### Finding a crystal with a set density of states near the Fermi level among crystals that contain selenium

Candidates: 8 crystals that contain selenium. Target density of states near the Fermi level: 0.44 states/eV per atom, within 0.01 states/eV per atom. Method: vdW-DF-C09 in SIESTA, one candidate at a time. The structures were relaxed beforehand with PBE.

The table below gives the known mean atomic mass of each candidate.

```
candidate   structure  mean atomic mass (u)
LaTiSeO2       P4/mmm                    60
GaInSe2        P4/mmm                    86
NaGaTeSe       P4/mmm                    75
GaAgTeSe       P4/mmm                    96
GaCuTeSe       P4/mmm                    85
NbSnPb2Se6     P4/mmm                   110
GaHgTeSe       P4/mmm                   119
Cr2FeSe2S2       C2/m                    55
```

Earlier results cover crystals that contain selenium. In these, the density of states near the Fermi level is mostly lower where the mean atomic mass is higher. The search uses this as a guide.

First up: NaGaTeSe, with a calculated density of states near the Fermi level of 0.72 states/eV per atom.

Too high. GaHgTeSe, with a higher mean atomic mass of 119 u, comes next. It yields 0.39 states/eV per atom.

Fitting a straight line to the last two points gives a mean atomic mass of about 112 u. NbSnPb2Se6, at 110 u, is the nearest match left. It yields 0.32 states/eV per atom.

The rule of thumb fails for NbSnPb2Se6. The result moved away from the target. The mean atomic mass is only a partial guide. We need a higher value and therefore a lower mean atomic mass. The next candidate, GaCuTeSe (85 u), yields 0.44 states/eV per atom.

This is the crystal sought. The search ends after four runs.